Goal: the biaxial strain in the (001) plane at which BaSrZr2O6 (Cmcm) has a strain normal to the plane of −1.073 %, within 0.100 %. Calculations with MACE-MPA-0 in MACE. The settings are limited to -1.6, -0.8, +0.8 and +1.6 %.

The first setting, −1.6 %, gives 1.242 %.
Value too high. Because a crystal that is stretched in a plane usually gets thinner across it, the search moves to −0.8 %. Result: 0.602 %.
A straight line through the last two runs reaches the target near +1.29 %. The nearest available setting is +1.6 %, which gives −1.050 %.
+1.6 % meets the target: −1.050 %, against −1.073 %, after three runs.